# A screen of crystals that contain carbon for a chosen mean nearest-neighbour distance

Using VASP with SCAN, we calculate the mean nearest-neighbour distance of 8 crystals that contain carbon one at a time, until one reaches 2.07 Å within 0.03 Å.

Each candidate's mean atomic mass is known beforehand and given below.

| candidate | structure | mean atomic mass (u) |
|---|---|---|
| Ge3C | P3m1 | 57.5 |
| NaPCO | R3m | 20.5 |
| Zr3Al2W3C4 | P3m1 | 77.3 |
| MoC | WC type | 54.0 |
| Hf2SnC | P6_3/mmc | 121.9 |
| Nb2SnC | P6_3/mmc | 79.1 |
| TaNbC2 | P4/mmm | 74.5 |
| SrMgC4 | Cmmm | 26.7 |

Earlier results for crystals that contain carbon show that those with a higher mean atomic mass mostly have a larger mean nearest-neighbour distance. This guides the choice of candidates. A first run on Zr3Al2W3C4 yields 2.28 Å. With the result too high, we turn to MoC, which has a lower mean atomic mass (54.0 u). Result: 2.19 Å. A linear estimate based on the last two results gives a mean atomic mass of about 22.9 u. Of the remaining crystals, NaPCO is closest at 20.5 u, and its result is 1.64 Å. The value lies below the target. Next is SrMgC4, whose mean atomic mass of 26.7 u is higher, and it gives 1.65 Å. After four runs, no untried candidate has a mean atomic mass between 26.7 u and 54.0 u, which is the range where the results and the search rule place the wanted crystal. Closest was MoC, with 2.19 Å.